# Search for a wanted maximum zone-centre phonon frequency without LO shift among crystals that contain aluminium

Out of 15 crystals that contain aluminium, one with a maximum zone-centre phonon frequency without LO shift of 721.2 cm⁻¹ is wanted, within 20.0 cm⁻¹. The maximum zone-centre phonon frequency without LO shift of each candidate is calculated separately, with PW91 in GPAW 26.7.0. Earlier calculations give the mean nearest-neighbour distance of each candidate, as listed below.

```
candidate,mean nearest-neighbour distance (Å)
AlBPN (P3m1),1.777
Al2Pt (antifluorite),2.576
GaAlN2 (R3m),1.923
Al2GaInP4 (P3m1),2.410
GaAlN2 (P4/mmm),2.094
AlH3 (R-3c),1.720
AlBAs2 (R3m),2.198
AlGaSbP (Pmm2),2.491
TiAlNi2 (Heusler),2.553
GaAlP2 (P3m1),2.388
AlPt (CsCl type),2.680
ScAlN2 (P4/mmm),2.161
AlNi (CsCl type),2.506
Al4SbAs3 (P-43m),2.520
Al2AsP (R3m),2.409
```

Since earlier results for crystals that contain aluminium mostly pair a larger mean nearest-neighbour distance with a lower maximum zone-centre phonon frequency without LO shift, the mean nearest-neighbour distance of each candidate serves as a guide to its maximum zone-centre phonon frequency without LO shift. The first candidate is Al2GaInP4, and its maximum zone-centre phonon frequency without LO shift comes out at 431.9 cm⁻¹. That is too low. A candidate with a smaller mean nearest-neighbour distance is needed, so AlBAs2 (2.198 Å) comes next and gives 619.7 cm⁻¹. From the last two results, a straight line reaches the target at a mean nearest-neighbour distance of roughly 2.083 Å. The remaining candidate closest to this is GaAlN2 (P4/mmm), at 2.094 Å, and it gives 647.9 cm⁻¹. A linear estimate from the last two results places the target near a mean nearest-neighbour distance of 1.824 Å. The closest remaining candidate is AlBPN (1.777 Å), which gives 825.8 cm⁻¹. A straight line through the last two results puts the target at a mean nearest-neighbour distance of about 1.963 Å. Of the candidates left, GaAlN2 (R3m) comes nearest, at 1.923 Å, and it gives 707.9 cm⁻¹. This is the crystal the search was looking for.